This search covers 11 crystals that contain antimony. The target is an effective electron mass of 0.095 mₑ, within 0.020 mₑ, and each candidate gets its own PBE+D3(BJ) run in VASP 6.6.1. For each candidate, the minimum direct gap is known from earlier calculations:

| candidate | minimum direct gap (eV) |
|---|---|
| GaB5Sb3N3 (C2) | 0.8 |
| SbI3 (R-3) | 2.0 |
| AlGaSbAs (R3m) | 0.4 |
| SiSb2O5 (Imm2) | 1.2 |
| BiSbTeSe2 (P2/m) | 0.3 |
| CuBiSbCl (P3m1) | 0.7 |
| BiSbBr6 (R3) | 2.4 |
| Sb2AsI2Cl (Pmc2_1) | 0.6 |
| Sb2Te2ICl (P3m1) | 0.6 |
| ScBi2SbSe6 (R3m) | 0.4 |
| GaSbI3Cl3 (P3) | 1.8 |

Earlier results show a trend for crystals that contain antimony. A larger minimum direct gap usually comes with a larger effective electron mass. We choose candidates with this in mind. For Sb2Te2ICl, the first candidate, the effective electron mass is 0.190 mₑ. Above target. BiSbTeSe2 has a smaller minimum direct gap, 0.3 eV, and gives 0.114 mₑ. The result meets the target of 0.095 mₑ, so this is our crystal.